### Locating the pressure that sets the lattice parameter c of MgSc2GeO6 (P2_1/c)

We searched for the pressure at which the lattice parameter c of MgSc2GeO6 (P2_1/c) equals 8.8417 Å to within 0.0200 Å. All runs used MACE-MPA-0 as implemented in MACE 0.3.16. Only the settings 0, 5, 10 and 15 GPa can be computed.

A first calculation at 0 GPa yielded 9.1190 Å. So far the result is too high. It is known that pressure usually shortens the lattice parameters. The search therefore moves to 10 GPa. There the value is 8.8953 Å. The direction was right, but the step too small. We therefore continued to 15 GPa and obtained 8.8075 Å. The search ends without a suitable setting. The neighbouring settings 10 GPa and 15 GPa bracket the target of 8.8417 Å. Both results lie outside the tolerance. The nearer result is 8.8075 Å, obtained at 15 GPa. Linear interpolation places the target at about 13.1 GPa.